**Finding the biaxial strain in the (001) plane at which V2AlGaSe8 (C2) attains a chosen strain normal to the plane**

Using PBEsol in the unnamed plane-wave code, I searched for the biaxial strain in the (001) plane at which the calculated strain normal to the plane of V2AlGaSe8 (C2) equals 0.72 % to within 0.10 %. Calculations can be carried out only at the following settings: -1.5, -0.75, +0.75 and +1.5 %.

I began at +1.5 % and obtained -0.93 %. The value obtained so far was too low. Since a crystal that is stretched in a plane usually gets thinner across it, I chose +0.75 % as the next setting, which gave -0.47 %. A linear estimate from the last two runs places the target near -1.19 %. I therefore ran at -1.5 %, the closest setting available, and obtained 1.06 %. A straight line through the last two runs reaches the target at about -1.00 %. The nearest available setting is -0.75 %, which gave 0.50 %. Neither -1.5 % nor -0.75 % brought the result within the tolerance, although these adjacent settings bracket the target of 0.72 %. The best of the two is -0.75 %, at 0.50 %. By linear interpolation, the target would be met at approximately -1.04 %.